For MgO (rock salt), the biaxial strain in the (001) plane giving a birefringence of -0.0345, within 0.0020, was sought. The runs used PBEsol in VASP. Runs were available for 0, +1, +2 and +3 %, and only for these.

The run at 0 % came first and yielded 0.0000. Next came +2 %, which gave -0.0224. It was chosen because the first run, made at an extreme setting, had given a value that was too high, leaving settings on one side only. A straight line through the last two runs reached the target at about +3.1 %. The nearest available setting was +3 %, which gave -0.0335. With this the target of -0.0345 was met within the tolerance, and the search stopped.

Every run mentioned above appears in the table that follows, ordered as it was carried out.

```
strain (%),"birefringence, extraordinary less ordinary index"
0,0.0000
2,-0.0224
3,-0.0335
```